### The minimum direct gap of crystals that contain tin: finding a match to a target

The task: find which of 13 crystals that contain tin reaches a minimum direct gap of 2.93 eV, within 0.10 eV, calculating one candidate at a time with r2SCAN in VASP. Earlier calculations give the volume per atom of each candidate:

| candidate | structure | volume per atom (Å³) |
|---|---|---|
| Sr2ZrSnO6 | P4/mmm | 13.9 |
| Ba2Sn3PbO9 | P4/mmm | 14.0 |
| HfSi2Ge4SnO16 | Cm | 9.7 |
| Na2HgSnSe3S | Cm | 27.3 |
| Ge2SnTe3 | P-3m1 | 28.4 |
| Si5Sn | I-4m2 | 22.2 |
| CaGeSn2O6 | P4/mmm | 13.0 |
| WSnO4 | Pnna | 13.8 |
| Si3SnO8 | P3 | 17.5 |
| Ca3SnSe4 | Pmmm | 26.8 |
| Na2WSnO6 | R-3 | 11.7 |
| HfGe4SnO8 | P2/m | 14.4 |
| SiSn | Pnnm | 27.0 |

The choice is guided by earlier results for crystals that contain tin: where the volume per atom is larger, values of minimum direct gap are mostly lower. The first result, for Ge2SnTe3, is 0.16 eV. That is too low, so a crystal with a smaller volume per atom comes next: HfGe4SnO8, with 14.4 Å³. It gives 1.96 eV. Too low. Moving to a smaller volume per atom, the next candidate is HfSi2Ge4SnO16 (9.7 Å³), which yields 2.90 eV. The search therefore ends here with the crystal sought.